## Searching crystals that contain nickel for a target formation energy

Among 17 crystals that contain nickel, we look for one with a formation energy of −0.56 eV/atom within 0.05 eV/atom, calculating the formation energy with PBEsol in VASP for one candidate at a time. For each candidate, the mean nearest-neighbour distance is already known from earlier calculations:

| candidate | structure | mean nearest-neighbour distance (Å) |
|---|---|---|
| AlNiCuRh | Pmm2 | 2.529 |
| InNi2AgBi | P3m1 | 2.610 |
| MnFe3Ni8 | C2/m | 2.454 |
| Li2Ni2CS | P4mm | 2.130 |
| Ni3AuSn4 | Pmma | 2.572 |
| ZnNiPt2 | P4/mmm | 2.629 |
| Na2Ni3SbO8 | R-3m | 1.996 |
| CoNiIrSi6 | P3m1 | 2.316 |
| NbVNi4 | Pmmn | 2.504 |
| NiP2 | C2/c | 2.179 |
| NiCuAg | Cmcm | 2.534 |
| CoNiSi2 | Pmm2 | 2.337 |
| ZnCo3Ni3Pd | P4mm | 2.466 |
| NiPdRu2Si8 | P2/m | 2.380 |
| La2HfNiO6 | P4/mmm | 2.095 |
| NiCu2Ag3Sb2 | Amm2 | 2.695 |
| Fe2NiAg | P3m1 | 2.515 |

The choice follows a trend from earlier results for crystals that contain nickel: where the mean nearest-neighbour distance is larger, the formation energy is mostly higher as well.

We begin with AlNiCuRh, which gives −0.27 eV/atom. To bring the result down, we take a crystal with a smaller mean nearest-neighbour distance, namely MnFe3Ni8 at 2.454 Å. Its result is −0.04 eV/atom. Contrary to the rule of thumb, MnFe3Ni8 takes the result further from the target, which shows that the mean nearest-neighbour distance is not all that counts. We continue with CoNiIrSi6, whose mean nearest-neighbour distance is smaller at 2.316 Å, because the last result is too high. This yields −0.54 eV/atom. The value lies within the tolerance, so this is the crystal in question and no further candidates need checking.